The question in this section is which of 10 oxygen vacancies in crystals that contain oxygen has a defect formation energy of 6.89 eV, to within 0.10 eV. The defect formation energy was calculated one candidate at a time with PBEsol in VASP. The maximum shift of a host atom of each candidate is already known from earlier calculations and is listed in the table below.

```
candidate,crystal structure,defect,max. shift of a host atom (Å)
Mg2Zn2CdO5,R3m,"O vacancy (site 2 of 5), cell of 29 atoms",0.274
MgZn5O6,P3m1,"O vacancy (site 4 of 6), cell of 35 atoms",0.311
Al2SiO5,P-1,"O vacancy (site 5 of 10), cell of 31 atoms",0.068
ZrHfSiGeO8,I-4m2,"O vacancy (next to 1 Si), cell of 35 atoms",0.244
ZnSiO3,Imm2,"O vacancy (site 1 of 4), cell of 29 atoms",0.808
GaInCu2O4,P-3m1,"O vacancy (next to 1 Cu), cell of 31 atoms",0.294
ZrHf3O8,Amm2,"O vacancy (site 2 of 6), cell of 23 atoms",0.073
Ba3Mn2O8,R-3m,"O vacancy (5-fold site), cell of 25 atoms",0.852
Mg5ZnO6,C2/m,"O vacancy (next to 4 Mg and 2 Zn), cell of 23 atoms",0.268
ScGa3O6,Cm,"O vacancy (next to 1 Ga and 2 Sc), cell of 29 atoms",1.197
```

In earlier results for oxygen vacancies in crystals that contain oxygen, the maximum shift of a host atom and the defect formation energy mostly move in opposite directions, with a larger maximum shift of a host atom going with a lower defect formation energy, and this guided the choice.

The first candidate is the O vacancy in ZrHfSiGeO8, and its defect formation energy comes out as 5.73 eV. As this is too low, a crystal with a smaller maximum shift of a host atom was needed, and the O vacancy in Al2SiO5, at 0.068 Å, gives 6.96 eV. This is within the tolerance, so this crystal is the one that was being looked for.